The task is to find, among 9 crystals with the Heusler structure, a crystal whose mean nearest-neighbour distance is 2.86 Å. A deviation of 0.03 Å is allowed. The calculations use r2SCAN in GPAW, one crystal after another. The table lists the known mean atomic mass of each candidate.

| candidate | mean atomic mass (u) |
|---|---|
| Cu2AgGe | 77 |
| ScCd2Ru | 93 |
| Cs2BrCl | 95 |
| LiGa2Ir | 85 |
| HfNi2Sn | 104 |
| RbKAu2 | 130 |
| Ni2SiGe | 55 |
| ScRuGe2 | 73 |
| Li2AgSb | 61 |

For crystals with the Heusler structure, earlier results link the two properties: a higher mean atomic mass mostly comes with a larger mean nearest-neighbour distance. This tells us which candidate to try.

The search begins with Cu2AgGe, which gives 2.65 Å. This is too low. So we pick a crystal with a higher mean atomic mass: LiGa2Ir, with 85 u. It gives 2.61 Å. For LiGa2Ir the value moved the wrong way. The rule of thumb fails here. The mean atomic mass alone does not decide the result. We continue. We are too low. A crystal with a higher mean atomic mass should help. Cs2BrCl has 95 u and gives 3.67 Å. By a linear estimate, the target needs a mean atomic mass of about 87 u. The nearest crystal left is ScCd2Ru, with 93 u. Its value is 2.87 Å. So this is the crystal we wanted. The search took four runs.